The search ran over 11 crystals that contain arsenic, looking for an elastic constant C44 of 11.74 GPa within 0.80 GPa. Candidates were calculated one after another with PET-OMAD-S in UPET. Earlier calculations had already given us the mean nearest-neighbour distance of all the candidates. They are listed here.

```
candidate	mean nearest-neighbour distance (Å)
GaTlAsP (R3m)	2.44
Ga7Sb4As3 (R3m)	2.52
In2CuAsS2 (I-4m2)	2.43
GaBAs2 (P-4m2)	2.21
Ca2As (I4/mmm)	2.98
Ga3In2AuAs6 (P3m1)	2.49
TaAs (rock salt)	2.61
ZnGa4As4S (R3m)	2.41
AgGeAs (P4_2/mmc)	2.55
KNaMg2As2 (P4mm)	2.88
MgAgAs (half-Heusler)	2.68
```

Earlier work on crystals that contain arsenic had shown that a larger mean nearest-neighbour distance mostly meant a lower elastic constant C44, so we chose accordingly. First up was ZnGa4As4S. Its elastic constant C44 was 31.71 GPa. That was too high, so the next crystal had a larger mean nearest-neighbour distance. It was MgAgAs, with 2.68 Å, and it gave 24.92 GPa. It was too high, so we went for a crystal with a larger mean nearest-neighbour distance. That was KNaMg2As2, at 2.88 Å, and it came out at 10.94 GPa. So this crystal was the one, and the search ended.